Finding a crystal with a chosen maximum zone-centre phonon frequency without LO shift among crystals of space group R-3c

Calculations with SevenNet-0 in SevenNet, one candidate at a time, are used to find which of 10 crystals of space group R-3c has a maximum zone-centre phonon frequency without LO shift of 749 cm⁻¹, within 20 cm⁻¹.

We already know the mean atomic mass of all candidates:

```
candidate  mean atomic mass (u)
MgTiO3                    24.03
Rb3AgO2                   66.05
YGaO3                     41.33
NiAu2Sn3                 134.79
Ga2O3                     37.49
CuBiO3                    64.10
Tl2O3                     91.35
In2O3                     55.53
NiBiO3                    63.13
AgAu2Sn3                 142.99
```

For crystals of space group R-3c, earlier results suggest that the maximum zone-centre phonon frequency without LO shift tends to be lower when the mean atomic mass is higher. We let this guide the search.

Starting with NiAu2Sn3, we find a maximum zone-centre phonon frequency without LO shift of 166 cm⁻¹. The result is below the target. The next candidate should have a lower mean atomic mass, so we take MgTiO3 (24.03 u) and obtain 748 cm⁻¹. Since this crystal meets the target, the search is finished after two runs.